Searching among crystals of space group I-4m2 that contain tellurium for a given density

Among 11 crystals of space group I-4m2 that contain tellurium, which reaches a density of 5.993 g/cm³ to within 0.100 g/cm³? UPET 0.3.1 calculations with PET-OMat-S, one candidate at a time, will tell.

The mean atomic mass of each candidate is already known:

```
candidate   mean atomic mass (u)
SnSb2Te4                  124.66
MgCd2Te3                  105.32
GeBi2Te4                  143.00
Zn5TeSe2S2                 67.66
Mg2HgTe2Se                 97.23
GeSb2Te4                  118.08
PbBi2Te4                  162.22
Al2CuAsTe2                 74.61
Zn2CdTe3                  104.33
Hg5Te4Se                  159.23
SnBi2Te4                  149.58
```

In earlier results for crystals of space group I-4m2 that contain tellurium, mean atomic masses and densities mostly rise together: a higher mean atomic mass, a higher density. The selection follows this trend. First run: Mg2HgTe2Se, giving 4.963 g/cm³. Too low, so next comes a crystal with a higher mean atomic mass: SnSb2Te4, at 124.66 u. It gives 6.039 g/cm³. The crystal fits the target 5.993 g/cm³. The search is finished.